At which biaxial strain in the (0001) plane does the density of BaAl2B2O7 (R32) come to 3.06 g/cm³, within 0.01 g/cm³? Calculations with PBEsol, run in VASP, are used to settle this. The available settings are -3, -1.5, 0, +1.5 and +3 %, and runs at any other setting are not possible.

At 0 %, the starting point, the result is 3.03 g/cm³. The latest result is too low. The next setting is taken from the side indicated by the fact that stretching a crystal usually lowers its density, so the search proceeds to −3 %, where the value is 3.11 g/cm³. Drawing a straight line through the two most recent results puts the target near −1.1 %, so the next run uses the closest available setting, −1.5 %, and obtains 3.07 g/cm³. This result lies within the tolerance around the target of 3.06 g/cm³, so the search stops here after three runs.